For CuPt (P4/mmm), the pressure required to bring the lattice parameter c to 3.59 Å, within 0.01 Å, was established by a series of PBE calculations with CP2K 2026.2. The available settings are restricted to 0, 3, 6, 9 and 12 GPa.

The search was started at 6 GPa, where 3.62 Å was found. The value obtained so far was too high. Since pressure usually shortens the lattice parameters, the search moved to 12 GPa, which gave 3.57 Å.

A straight line through the last two runs reaches the target at about 9.6 GPa. The nearest available setting, 9 GPa, gave 3.59 Å. The target of 3.59 Å is thus met within the tolerance, and the search was concluded after three runs.

All runs described above are listed in the following table in the order in which they were performed.

| pressure (GPa) | c (Å) |
|---|---|
| 6 | 3.62 |
| 12 | 3.57 |
| 9 | 3.59 |